The search described below seeks the biaxial strain in the (10-10) plane at which ZrHfCN (R3m) has a density of 10.12 g/cm³, within 0.02 g/cm³, with every run done with CHGNet 0.3.0 in the chgnet package. Runs are available at -3.6, -2.4, -1.2 and 0 % and at no other settings, which means the setting in question can only be one of these.

The initial run is made at 0 % and gives 9.91 g/cm³.

It is known that stretching a crystal usually lowers its density. With the current value too low, this pointed the search toward −2.4 %, and the run there gave 10.13 g/cm³.

Since the value is within the tolerance, the search ends at this run, having used two runs in total.